Finding the pressure that sets the density of LaZn2 (P6/mmm)

This search determines the pressure that brings the density of LaZn2 (P6/mmm) to 7.36 g/cm³ (tolerance 0.02 g/cm³). Each run is a PBEsol calculation in the unnamed plane-wave code. Runs are available only at 0, 1, 2, 3 and 4 GPa.

The first run, at 1 GPa, gives 7.07 g/cm³. The last result is too low. Given that pressure raises the density, the search continues with 3 GPa. The result there is 7.30 g/cm³. The change was in the right direction but too small. Going further, to 4 GPa, gives 7.40 g/cm³. The target of 7.36 g/cm³ lies between the results for the neighbouring settings 3 GPa and 4 GPa, but neither is within the tolerance. The closest is 4 GPa, with 7.40 g/cm³. A straight line between the two results reaches the target at about 3.6 GPa.

For reference, the runs are listed below in the order performed.

| pressure (GPa) | density (g/cm³) |
|---|---|
| 1 | 7.07 |
| 3 | 7.30 |
| 4 | 7.40 |